The target is a density of 10.977 g/cm³ for NiRu3 (P-6m2), with a tolerance of 0.020 g/cm³. Runs with PET-OMat-S in UPET are made at different values of the biaxial strain in the (0001) plane until it is met. No settings other than 0, +1, +2 and +3 % can be run.

The first setting tried is 0 %. It gives 11.405 g/cm³. Because stretching a crystal usually lowers its density, the search can respond to a value that is too high in a definite way. It continues with +1 %. That run gives 11.253 g/cm³. A straight line through the last two runs reaches the target at about +2.8 %. The nearest available setting is +3 %, which gives 10.975 g/cm³. With this value the target is reached within the tolerance. The search is complete.